We have 15 bismuth-doped crystals. We want one with a substitution energy of 2.66 eV, give or take 0.30 eV. Each candidate is calculated in turn, using PET-MAD-S 1.6 in UPET 0.3.1.

From earlier calculations, we have the following values of distance to the site's neighbours.

| candidate | crystal structure | defect | mean distance to neighbours (Å) |
|---|---|---|---|
| ZnAu2SnTe4 | I-42m | Bi-doped, cell of 32 atoms | 3.00 |
| HfSiO4 | I4_1/amd | Bi-doped, cell of 36 atoms | 2.29 |
| Si4GeC5 | P3m1 | Bi-doped, cell of 40 atoms | 2.15 |
| ZnCdHgTe3 | P3m1 | Bi-doped, −2.4% biaxial strain in the (0001) plane, cell of 24 atoms | 3.01 |
| CdPbS2 | R-3m | Bi-doped, cell of 28 atoms | 2.86 |
| CdTe | C2 | Bi-doped, −1.5% biaxial strain in the (10-10) plane, cell of 24 atoms | 3.08 |
| CuAuSn2 | P-6m2 | Bi-doped, cell of 32 atoms | 2.93 |
| Cu3SbSe4 | I-42m | Bi-doped, cell of 32 atoms | 2.74 |
| Sn4Pb2Te3Se3 | P2/m | Bi-doped, cell of 24 atoms | 3.11 |
| SiSn2C | P-4m2 | Bi-doped, cell of 32 atoms | 2.52 |
| Ni3Pd3Si2Ge | P-6 | Bi-doped, cell of 27 atoms | 2.69 |
| ZrHfCN | P4/mmm | Bi-doped, cell of 32 atoms | 2.44 |
| ThGeSe | I4/mmm | Bi-doped, cell of 30 atoms | 3.10 |
| Ni3Cu3Sb2 | P-4m2 | Bi-doped, cell of 32 atoms | 2.73 |
| NbW2S6 | – | Bi-doped, sheet, cell of 45 atoms | 2.93 |

We can use a trend seen in bismuth-doped crystals. Those with a larger distance to the site's neighbours mostly have a lower substitution energy.

First up: Bi-doped NbW2S6. We get a substitution energy of 2.24 eV. To bring the value up, the next candidate has a smaller distance to the site's neighbours: Bi-doped CdPbS2 (2.86 Å). The result is 0.85 eV. The result for Bi-doped CdPbS2 moved away from the target. This goes against the rule of thumb. So the distance to the site's neighbours is not all that counts. We carry on. With the result below the target, the search moved to Bi-doped Ni3Pd3Si2Ge, whose distance to the site's neighbours is smaller at 2.69 Å, and obtained 2.53 eV. That is our crystal. In total we made three runs.